**A screen of crystals that contain oxygen for a chosen density**

Among 15 crystals that contain oxygen, we look for a density of 5.1 g/cm³, give or take 0.2 g/cm³. The candidates are calculated one after another using PET-OMat-S+D3(BJ) in UPET. The table below gives the known mean atomic mass of each candidate.

| candidate | mean atomic mass (u) |
|---|---|
| Al3GaO6 (R3) | 24.67 |
| ZrSi3O8 (Pmmm) | 25.29 |
| Rb2HgO2 (I4/mmm) | 80.70 |
| TiO2 (fluorite) | 26.62 |
| NaGaSi2O6 (C2/c) | 24.49 |
| Li2ZrTeO6 (R3) | 32.87 |
| LuBi2IO4 (P4/mmm) | 97.98 |
| BaTi2O5 (C2) | 39.13 |
| MgSiO3 (C2/c) | 20.08 |
| LaZnSbO (P4/nmm) | 85.51 |
| InCuO2 (R-3m) | 52.59 |
| Al2SiO5 (P-1) | 20.26 |
| Zr2HfTiO8 (P-42m) | 44.73 |
| Li2TaSbO6 (R3) | 41.26 |
| Li3VO4 (Pnma) | 16.97 |

Among crystals that contain oxygen, a higher mean atomic mass has mostly gone with a higher density in earlier results, which helps us decide what to try.

For LaZnSbO, the first candidate, we obtain 6.9 g/cm³. Since the result is above the target, we pick a crystal with a lower mean atomic mass, namely InCuO2 (52.59 u). It gives 6.3 g/cm³. We need to come down, so we try a lower mean atomic mass: Li2ZrTeO6 at 32.87 u, which gives 5.1 g/cm³. That meets the target of 5.1 g/cm³, and this crystal is the one we were after.